## Crystals of space group R3: locating a crystal by its Young's modulus

Among 16 crystals of space group R3, I searched for a Young's modulus of 53.83 GPa within 8.00 GPa, running PBEsol in the unnamed plane-wave code for one candidate at a time.

The mean nearest-neighbour distance of each candidate is known from earlier calculations:

\begin{tabular}{lr}
\hline
candidate & mean nearest-neighbour distance (Å) \\
\hline
Mg6Se5S & 2.520 \\
Na2TaNbO6 & 2.014 \\
LiTa2AgSe6 & 2.484 \\
Cu2GeSnO6 & 1.954 \\
Mg2TiGeSe6 & 2.539 \\
Lu2MgHfO6 & 2.078 \\
Zn4SiGe3O12 & 1.874 \\
ScGaO3 & 1.977 \\
Si13Sn & 2.362 \\
MgHfAl2O6 & 1.908 \\
ScGa5N6 & 1.957 \\
AlGaIn2S6 & 2.445 \\
Zn6Se5S & 2.390 \\
MgZnGeSnO6 & 1.951 \\
TaNbAg2O6 & 2.017 \\
CaMgSn2O6 & 2.076 \\
\hline
\end{tabular}

For crystals of space group R3, previous results show a trend: larger mean nearest-neighbour distance, mostly lower Young's modulus. The choice of candidates follows it. ScGa5N6 first: 215.98 GPa. Above target, so the next candidate has a larger mean nearest-neighbour distance: LiTa2AgSe6 at 2.484 Å. It gives 50.15 GPa. This crystal meets the target within the tolerance. Total: two runs.